The aim is to find the pressure that brings the band gap of K2AgSbBr6 (Fm-3m) to 0.75 eV within 0.02 eV. We calculate this with r2SCAN in GPAW. We compute this quantity only at 0, 1, 2, 3 and 4 GPa.

We start at 0 GPa and obtain 1.04 eV. The search starts at one end of the range, where the value turns out too high. The remaining settings all lie on one side, and the run with 1 GPa returns 0.96 eV.

A linear estimate from the last two runs puts the target near 3.6 GPa, so we run at 4 GPa, the closest available setting, and obtain 0.74 eV. The result meets the tolerance, and no further runs are needed.